## Finding the biaxial strain in the (100) plane that gives ZrHfTi2O8 (C2/m) a chosen strain normal to the plane

We want to know at which biaxial strain in the (100) plane the strain normal to the plane of ZrHfTi2O8 (C2/m) reaches −0.7 %, within 0.1 %. We answer this with r2SCAN calculations in VASP. Runs are available at -1, -0.5, +0.5 and +1 % and at no other settings.

Starting at +1 %, we get a result of −1.2 %.

The value obtained so far is too low. Since a crystal that is stretched in a plane usually gets thinner across it, the next run uses −0.5 %, which gives 0.6 %.

Fitting a straight line through the last two runs, we expect the target near +0.58 %. The closest setting available is +0.5 %, and there the result is −0.6 %.

That is within the tolerance, and the search stops here, after three runs in total.